The effective electron mass of Al5GaAs6 (Pmm2) should come to 0.208 mₑ, within 0.050 mₑ. The question is which biaxial strain in the (001) plane achieves this, and PBE calculations in VASP 6.6.1 settle it. The calculations could be run only at -3, -1.5, 0, +1.5 and +3 %.

We start at +1.5 %. The result is 0.094 mₑ. The value is too low. One run cannot tell us the direction, so we try 0 % next. The result is 0.110 mₑ. The change went the right way without arriving. So the next run moves on to −3 %. It returns 0.338 mₑ. Following a straight line through the last two points leads to about −1.3 %. The nearest setting on offer is −1.5 %, and it yields 0.335 mₑ. No setting hits the target. The results for −1.5 % and 0 %, two neighbouring settings, bracket 0.208 mₑ. Both miss by more than the tolerance. The nearest is 0 %, which gives 0.110 mₑ. Drawing a straight line between the two results puts the target at roughly −0.7 %.